# Choosing the strain along [0001] under uniaxial stress that gives Mg2Zn2CdO5 (R3m) a target density

The density of Mg2Zn2CdO5 (R3m) is to be brought to 4.94 g/cm³, within 0.01 g/cm³, by choosing the strain along [0001] under uniaxial stress. Calculations use r2SCAN in VASP. Only the settings -3, -1.5, 0, +1.5 and +3 % are available for calculation.

A first calculation at 0 % gives 4.88 g/cm³. The last result was too low. The relevant physical fact is that stretching a crystal usually lowers its density. Accordingly, −1.5 % was chosen next. This run gave 4.91 g/cm³.

A linear estimate from the last two runs places the target near −3.0 %. The run at −3 %, the nearest available setting, gives 4.94 g/cm³. This is within the tolerance. The search is complete.